## Which of the films with (10-11) faces comes closest to a target ionisation energy?

Calculations with HSE06 in the unnamed plane-wave code, one candidate at a time, are used to find which of 12 films with (10-11) faces has an ionisation energy of 7.13 eV, within 0.20 eV. Earlier calculations give the mean nearest-neighbour distance of each candidate, listed in the table below.

```
candidate	crystal structure	film	mean nearest-neighbour distance (Å)
Sc6TeO12(10-11)	R-3	11.8 Å	1.952
CoAs2O6(10-11)	P-31m	12.1 Å	1.821
Hf2CN4(10-11)	P-3m1	5.7 Å	1.701
MgZn2N2(10-11)	P-3m1	10.2 Å	2.052
TiZnO3(10-11)	R-3	12.5 Å	1.865
ZrGe2O6(10-11)	P-31m	12.4 Å	1.863
ZnGeO3(10-11)	R-3	16.5 Å	1.853
MgGeO3(10-11)	R-3	12.3 Å	1.858
CaSnO3(10-11)	R-3	4.5 Å	2.105
SrMg2As2(10-11)	P-3m1	6.8 Å	2.725
SrTa2O6(10-11)	P-31m	10.4 Å	1.967
GeO2(10-11)	P3_121	3.4 Å	1.851
```

For films with (10-11) faces, earlier results suggest that the ionisation energy tends to be lower when the mean nearest-neighbour distance is larger. We let this guide the search. We start with SrMg2As2(10-11). The calculation gives 4.24 eV. This is too low, so we turn to a crystal with a smaller mean nearest-neighbour distance: CaSnO3(10-11), with 2.105 Å. It gives 5.50 eV. The value falls short, which points to a crystal with a smaller mean nearest-neighbour distance. For CoAs2O6(10-11) (mean nearest-neighbour distance 1.821 Å) the calculation yields 8.42 eV. From a straight line through the last two results we estimate a mean nearest-neighbour distance of 1.946 Å. The nearest candidate left is Sc6TeO12(10-11), with 1.952 Å, giving 7.19 eV. The result fits the target of 7.13 eV, so this is the crystal we wanted. In all, the search took four runs.